Our candidates are 12 crystals of space group C2/m that contain carbon. The goal is a density of 1.87 g/cm³, within 0.20 g/cm³. Each calculation uses PBE in the unnamed plane-wave code and covers one crystal.

We do not need to calculate the mean atomic mass. It is known for all candidates:

```
candidate	mean atomic mass (u)
MgAlC2N2	17
YGaC2N2	35
Ti2C5	22
MgScC2N2	20
Ba2Tl3C	150
SiC4	15
Hf2C5	60
SiB5C	13
GaPtC2N2	53
PC2	18
Hf3C2	112
ScAlC2N2	21
```

We can lean on earlier results for crystals of space group C2/m that contain carbon. In those, crystals with a higher mean atomic mass mostly had a higher density. The choice follows this trend.

First candidate: GaPtC2N2. Its density is 6.68 g/cm³. This is too high, so we go to a crystal with a lower mean atomic mass. That is SiC4, with 15 u. Its result is 1.91 g/cm³. This is the crystal we were looking for.